The aim is to locate the pressure for which the density of KScTi2O6 (Pmm2) comes to 3.71 g/cm³ within 0.02 g/cm³, using PBEsol in VASP. Only 0, 5, 10 and 15 GPa are available as settings for the runs.

Starting at 15 GPa, the calculation yields 4.13 g/cm³. Because pressure raises the density, a result that is too high points toward 5 GPa. Running that setting gives 3.88 g/cm³.

A straight line through the last two runs reaches the target at about -1.8 GPa. The nearest available setting is 0 GPa, which gives 3.72 g/cm³. This is close enough to the target of 3.71 g/cm³, and the search ends after three runs.